We want the pressure that brings the band gap of Si3Ge3N8 (Cc) to 4.083 eV, with a tolerance of 0.040 eV. To find it, we run calculations with PBE in VASP 6.6.1 at several settings. Only the settings 0, 5, 10 and 20 GPa are open to us, so we work with these.

Run one is at 0 GPa and yields 3.240 eV. We began at one end of the range and got a value below the target. The search can only continue in one direction now. Trying 5 GPa gives 3.490 eV. Drawing a straight line through the last two points, we expect the target near 16.9 GPa. We run the closest setting, 20 GPa, and get 4.070 eV. The result falls within the tolerance, so the search is finished after three runs.